Using VASP 6.6.1 at the r2SCAN level, we search for the share of Sc replaced by Y at which the lattice parameter c of Sc3AlInN5 (Imm2) equals 15.76 Å within 0.04 Å. In the present work, only the settings 0, 33.3, 66.7 and 100 % were accessible to calculation.

An initial calculation at 66.7 % yields 16.39 Å.
Because the value is too high and one run alone does not reveal which way to proceed, a second calculation at 100 % is carried out. It returns 16.63 Å.
Since the previous step led away from the target, the next calculation is placed on the other side, at 33.3 %, yielding 16.06 Å.
Moving further in the same direction, a run at 0 % is performed, giving 15.76 Å.
This value lies within the tolerance, and the search therefore ends after four runs.